Searching among crystals that contain tin for a given Debye temperature

The aim is to identify, among 9 crystals that contain tin, one with a Debye temperature of 550.01 K within 10.00 K, and to this end the candidates are calculated one at a time with r2SCAN+D3(BJ)-ATM in the unnamed code. As a starting point, the table below collects the mean nearest-neighbour distance of each candidate, as obtained in earlier calculations.

```
candidate   structure  mean nearest-neighbour distance (Å)
Ge3Sn3N8         R-3m                                1.969
MgZn3Sn2O8       R-3m                                2.003
SiSn         wurtzite                                2.592
Mg2SnO4        spinel                                1.996
Zn2SnO4        spinel                                2.007
Si3SnO8          Immm                                1.795
SiSn        rock salt                                2.795
Mg3ZnSn2O8       R-3m                                1.998
MgZnSnO4         Imma                                2.000
```

Earlier results for crystals that contain tin show that those with a larger mean nearest-neighbour distance mostly have a lower Debye temperature, and this trend guides the choice of candidates.

The first candidate is Mg3ZnSn2O8, and its Debye temperature is calculated to be 530.70 K. Because the value is below the target, Ge3Sn3N8 is tried next, since its mean nearest-neighbour distance of 1.969 Å is smaller. It returns 656.15 K. With the value too high, the next choice is Mg2SnO4, which has a larger mean nearest-neighbour distance of 1.996 Å and gives 573.73 K. After three runs, the search ends without a match. Taken together with the rule that guided the selection, the results so far place the wanted crystal at a mean nearest-neighbour distance between 1.996 Å and 1.998 Å, yet none of the candidates still untried falls within that interval. The closest result obtained was that of Mg3ZnSn2O8, at 530.70 K.